### Searching crystals that contain tin for a given density of states near the Fermi level

We search 11 crystals that contain tin for a density of states near the Fermi level of 0.23 states/eV per atom, within 0.01 states/eV per atom, calculating one candidate after another with PBEsol+SOC in FLEUR. The atoms sit where a prior PBEsol relaxation put them. For all candidates the mean atomic mass is known in advance:

```
candidate  structure  mean atomic mass (u)
LiAg2Sn      Heusler                 85.35
InSn       CsCl type                116.76
LiCdPtSn       F-43m                108.28
CuSn       NiAs type                 91.13
LiMgPtSn       F-43m                 86.26
PtSn       NiAs type                156.90
SnSb       rock salt                120.23
Ag2AuSn        P-3m1                132.85
LiAlPtSn       F-43m                 86.93
Li3Sn2Bi2       C2/m                 96.60
SnAs       rock salt                 96.82
```

The choice follows a trend seen for crystals that contain tin. Earlier results show that a higher mean atomic mass mostly comes with a higher density of states near the Fermi level.

We start with Li3Sn2Bi2: 0.39 states/eV per atom. Above the target, so a lower mean atomic mass is next: LiAg2Sn with 85.35 u. Result: 0.23 states/eV per atom. This is the crystal we were after, found after two runs.